Which of 11 crystals of two elements has a minimum direct gap of 1.03 eV, within 0.10 eV? We calculate the minimum direct gap for one candidate at a time, with LDA (VWN) in FLEUR MaX-R8.1. We take the structures as relaxed with PBEsol.

For all candidates the mean atomic mass is known in advance. Here it is:

```
candidate,structure,mean atomic mass (u)
ZnTe,zinc blende,96
SiC,R3m,20
Si3N4,I-43d,20
Li2O,rutile,10
GeTe,rock salt,100
HfO2,fluorite,70
MgH2,rutile,9
MgO,rock salt,20
SnC,P6_3mc,65
SrS,rock salt,60
BaS,rock salt,85
```

For crystals of two elements, earlier results link the two properties: when the mean atomic mass is higher, the minimum direct gap is mostly smaller. We choose candidates with this in mind. BaS goes first. It gives 2.09 eV. We need a lower value, so we move to a higher mean atomic mass. GeTe has 100 u and gives 0.24 eV. A straight line through the last two results puts the target at a mean atomic mass of about 94 u. ZnTe comes nearest among those left, with 96 u. It gives 1.10 eV. That matches the target of 1.03 eV, and we stop here after three runs.